This section reports on a search for the strain along [0001] under uniaxial stress at which Co2NiRuSi8 (R3m) attains a mean nearest-neighbour distance of 2.327 Å, with a tolerance of 0.001 Å. All runs use MACE-MPA-0 in MACE. It should be noted that results can be obtained only at -3, -2, -1 and 0 %.

The initial run was made at 0 % and produced 2.330 Å. The value obtained so far is too high. Since stretching a crystal usually moves its atoms apart, the next run was made at −2 %, which gives 2.323 Å.

On a straight-line estimate through the last two results, the target lies at about −0.9 %. The next run was therefore made at −1 %, the nearest possible setting, and gave 2.327 Å. The tolerance is met, and the search is accordingly closed.